The question here is at which pressure the change in volume per atom of InNi2Sb (Heusler) reaches -1.9 %, within 0.2 %. We answer it with MACE-MPA-0 calculations in MACE 0.3.16. Only the settings 2, 4, 6 and 8 GPa can be computed, and the search is restricted to these values.

A first run at 6 GPa yields -4.7 %.

Since the result is too low and the direction is not yet known, a second run follows at 2 GPa, giving -1.8 %.

That is close enough to the target of -1.9 %, and the search stops after two runs.